**Target volume per atom for AlCuTe2 (I-42d): search over biaxial strain in the (001) plane**

The aim is to find the biaxial strain in the (001) plane at which the volume per atom of AlCuTe2 (I-42d) reaches 27.503 Å³, within 0.030 Å³. This is determined by calculations with optB86b-vdW+U in VASP. Calculations are available only at the following settings: -2.4, -1.6, -0.8 and 0 %.

A first calculation at 0 % gives 27.702 Å³.

It is known that stretching a crystal usually gives it more volume. As the value was too high, the search moved to −0.8 %, and the result was 27.520 Å³.

The deviation from the target is within the tolerance. The search therefore ends.